We look for the share of Sn replaced by C that brings the lattice parameter c of Si3Sn (P3) to 5.810 Å, to within 0.050 Å, with MACE-MPA-0 calculations run in MACE 0.3.16. Runs can be done only at 0, 33.3, 66.7 and 100 %.

We start at 33.3 % and obtain 6.301 Å.
The value is too high, and with only one run the direction is open, so a second run is made at 0 %. Result: 6.706 Å.
A straight line through the last two results points to roughly 74 %. We take 66.7 %, the nearest setting available, and get 6.099 Å.
The linear estimate from the last two runs is about 98 %, so the next run is at 100 %, the closest available setting: 5.786 Å.
That meets the target 5.810 Å within the tolerance. Search complete after four runs.

Below are the runs described above, in order of execution.

| share replaced (%) | c (Å) |
|---|---|
| 33.3 | 6.301 |
| 0 | 6.706 |
| 66.7 | 6.099 |
| 100 | 5.786 |